Which of the crystals that contain aluminium has the wanted minimum direct gap

Target: a minimum direct gap of 4.46 eV, within 0.10 eV. The candidates are 10 crystals that contain aluminium. We run PBEsol calculations in GPAW, one crystal after another.

For each candidate, the mean nearest-neighbour distance is known from earlier calculations. The table lists these values.

| candidate | structure | mean nearest-neighbour distance (Å) |
|---|---|---|
| AlGa6As5P2 | Cm | 2.4180 |
| RbKAl2F8 | Cmmm | 1.9857 |
| ZnAl2O4 | spinel | 1.9269 |
| Al2SbAs | Pmn2_1 | 2.5093 |
| AlSbO4 | P3_221 | 1.7846 |
| Al2O3 | C2/c | 1.7995 |
| RbAlPBr | Cc | 2.6496 |
| AlInS3 | R-3 | 2.4238 |
| BaTiAl2O6 | I-42m | 1.9862 |
| AlGa2As3 | I-4m2 | 2.4612 |

We pick candidates using earlier results for crystals that contain aluminium. In that group, a larger mean nearest-neighbour distance mostly means a smaller minimum direct gap.

1. We start with AlGa6As5P2. The result is 0.89 eV.
2. Too low. We move to a smaller mean nearest-neighbour distance and try Al2O3 (1.7995 Å). The result is 4.52 eV.

This crystal matches the target within the tolerance. The search is done.